Goal: find the biaxial strain in the (001) plane at which TiMoCN (Cm) has a density of 6.62 g/cm³ (±0.01 g/cm³). All runs used SevenNet-0 in SevenNet 0.13.0. Runs are only available at -3.6, -2.4, -1.2 and 0 %.

At 0 % the result is 6.44 g/cm³. Stretching a crystal usually lowers its density. With the current value too low, that points to -2.4 %, and the run there gives 6.62 g/cm³. Close enough to 6.62 g/cm³, so that ends the search after two runs.